At which shear strain between [001] and [010] does the mean nearest-neighbour distance of BaHf2PbO6 (Pmm2) come to 2.1825 Å, within 0.0006 Å? Calculations with PBEsol in GPAW 26.7.0 answer this. The set of permitted settings is 0, +2.25, +4.5 and +6.75 %. Runs outside this set are not possible.

At 0 %, the first result is 2.1854 Å. First run at an extreme setting: value too high. Remaining settings are all on one side. Next run: +2.25 %, result 2.1823 Å. This is within tolerance of the target, and the search ends.